We seek, among 11 crystals of space group R-3 that contain oxygen, a crystal whose band gap is 3.70 eV, to within 0.10 eV. Candidates are calculated one after another with AM05 in SIESTA.

The following table gives the formation energy of the candidates. The values come from earlier calculations.

| candidate | formation energy (eV/atom) |
|---|---|
| La2AlBiO6 | −2.69 |
| Li2NbBiO6 | −1.82 |
| Na2LiOs2O6 | −1.33 |
| Sc2AlBiO6 | −2.70 |
| ZnSnO3 | −1.48 |
| TaAg2SbO6 | −1.40 |
| Y2CdSiO6 | −2.78 |
| La2O3 | −3.35 |
| La2CdSiO6 | −2.77 |
| Sc2GaInO6 | −2.55 |
| K2LiOs2O6 | −1.33 |

Among crystals of space group R-3 that contain oxygen, a higher formation energy has in earlier results mostly gone together with a smaller band gap. The search draws on this tendency.

The search starts with La2AlBiO6. The result is 1.94 eV. Too low a result points to a crystal with a lower formation energy. The choice is Y2CdSiO6, with −2.78 eV/atom. It yields 3.50 eV. The value lies below the target. A lower formation energy is called for, and La2O3, at −3.35 eV/atom, gives 3.71 eV. This value is close enough to the target of 3.70 eV. The search among the crystals ends here.